**Using biaxial strain in the (001) plane to steer SiGeSn2O8 (Pmmm) toward a chosen minimum direct gap**

At which biaxial strain in the (001) plane does the minimum direct gap of SiGeSn2O8 (Pmmm) reach 1.860 eV, within 0.020 eV? We answer this with r2SCAN+rVV10 calculations in VASP. All structures used here come from a prior relaxation with PBEsol. The settings available for the runs are -1, -0.5, 0, +0.5 and +1 %, and no others.

We start at 0 % and get 1.731 eV. Too low so far. To learn which way to move, we add a run at +0.5 %, which gives 1.646 eV. The value moved away from the target, so we turn around and try -0.5 %. The result is 1.816 eV. The last step went the right way but not far enough, so we go further, to -1 %. It gives 1.900 eV. Neither -1 % nor -0.5 % gives a result within the tolerance, although the target of 1.860 eV lies between them and they are neighbours. The better of the two is -1 % with 1.900 eV. A straight line through both results crosses the target near -0.76 %.

Here is every run from the steps above, listed in the order we made them.

<table>
<tr><th>strain (%)</th><th>minimum direct gap (eV)</th></tr>
<tr><td>0</td><td>1.731</td></tr>
<tr><td>0.5</td><td>1.646</td></tr>
<tr><td>-0.5</td><td>1.816</td></tr>
<tr><td>-1</td><td>1.900</td></tr>
</table>